Value of pressure giving a required band gap for CsInCl4 (P4_2/nmc)

The band gap of CsInCl4 (P4_2/nmc) is to reach 5.3 eV, within 0.1 eV, by choice of the pressure. Runs use HSE06 in VASP. The structures used here were relaxed with PBEsol in advance. No settings other than 0, 2, 4 and 8 GPa are available for runs.

The search starts at 4 GPa, with a result of 5.0 eV.

Too low, with no direction known from one run. A second run at 8 GPa yields 4.9 eV.

The last step went the wrong way. On the other side, 2 GPa gives 5.1 eV.

The change was in the right direction but insufficient, so 0 GPa is next: 5.3 eV.

That is close enough to the target, so the search stops here.